### Tuning the mean nearest-neighbour distance of CdCu2GeSe4 (I-42m) through the biaxial strain in the (001) plane

We determine, through calculations with r2SCAN in VASP, the biaxial strain in the (001) plane at which the mean nearest-neighbour distance of CdCu2GeSe4 (I-42m) equals 2.421 Å within 0.001 Å. Because the runs could be performed only at -3.6, -2.4, -1.2 and 0 %, the search for the wanted value is restricted to these settings.

Starting at 0 %, the calculation returns 2.440 Å. The value so far was too high. Because stretching a crystal usually moves its atoms apart, the next run used −2.4 %, which gave 2.427 Å. From the last two runs, a linear estimate puts the target at roughly −3.5 %. At −3.6 %, the closest setting available, the result is 2.421 Å. The search ends at −3.6 %, where the result of 2.421 Å meets the target of 2.421 Å, after three runs.